Matching a target band gap within a set of crystals of space group P3m1

10 crystals of space group P3m1 are candidates. Goal: band gap 0.256 eV within 0.060 eV. The band gap of each is computed in turn with SCAN in GPAW 26.7.0. Before these calculations, all structures had been relaxed with PBEsol. Candidates and their known mean atomic mass:

| candidate | mean atomic mass (u) |
|---|---|
| SiGe7 | 67.06 |
| InAg | 111.34 |
| GaInBSb3 | 93.44 |
| Ga3As2P | 65.00 |
| Hg4TeSeS2 | 134.13 |
| Ga5InAs6 | 76.08 |
| Ga3SbAs2 | 80.13 |
| Y2AlInN4 | 46.96 |
| Al2GaAs3 | 58.08 |
| HfSi5Ge3C3 | 47.74 |

Among crystals of space group P3m1, a higher mean atomic mass mostly goes with a smaller band gap, according to earlier results. The search uses this.

The first candidate is InAg, with a band gap of 0.000 eV.

Below target. GaInBSb3, whose mean atomic mass is lower at 93.44 u, gives 0.000 eV.

The value is too low. Ga3SbAs2, with a lower mean atomic mass of 80.13 u, comes next and gives 0.000 eV.

That is too low. Next comes a crystal with a lower mean atomic mass: SiGe7, at 67.06 u. It gives 0.239 eV.

This crystal satisfies the search for 0.256 eV. Total: four runs.